Electron affinity of films with (11-20) faces: selection of a candidate

The electron affinity of 9 films with (11-20) faces is calculated one candidate after another with LDA in Quantum ESPRESSO, until one is within 0.080 eV of 2.088 eV. The calculations used crystal structures relaxed with r2SCAN. Values of the band gap from earlier calculations are available for the candidates and are summarised below.

| candidate | crystal structure | film | band gap (eV) |
|---|---|---|---|
| Cs2O(11-20) | R-3m | 8.3 Å | 0.73 |
| Li2HCl(11-20) | R-3m | 5.0 Å | 3.15 |
| Ca2BrN(11-20) | R-3m | 3.7 Å | 1.12 |
| MgScGaO4(11-20) | R3m | 4.9 Å | 2.98 |
| ScAl2InN4(11-20) | P3m1 | 8.3 Å | 1.44 |
| SiSn(11-20) | wurtzite | 8.5 Å, H-capped | 1.40 |
| CaCuP(11-20) | P6_3/mmc | 8.0 Å | 0.69 |
| CsClO3(11-20) | R3m | 6.3 Å | 5.29 |
| GeSnTeSe(11-20) | R3m | 10.5 Å | 0.54 |

The choice was guided by earlier results for films with (11-20) faces, in which a larger band gap mostly comes with a smaller electron affinity.

The search begins with GeSnTeSe(11-20), which gives 4.396 eV.

The result is too high, so a crystal with a larger band gap is chosen next: Li2HCl(11-20), with 3.15 eV. It gives 2.087 eV.

With this result the search is complete: this crystal is the one required.